We want to find the biaxial strain in the (0001) plane at which Ga3In9TeSe6S5 (P31m) has a minimum direct gap of 0.94 eV, to within 0.03 eV, using PBE+D3(BJ) in VASP 6.6.1. Only the settings -3, -2, -1 and 0 % are available for runs, so the search is limited to these.

A first run at 0 % comes out at 0.58 eV.

The first run used the setting at the very end of the range, and its result came out too low. That leaves only the settings on one side of it, so the next run used -1 %, which gave 0.77 eV.

Fitting a straight line through the two most recent results gives about -1.9 %, and the nearest setting, -2 %, yields 0.95 eV.

With that, the result sits within the tolerance of the target, and the search closes after three runs.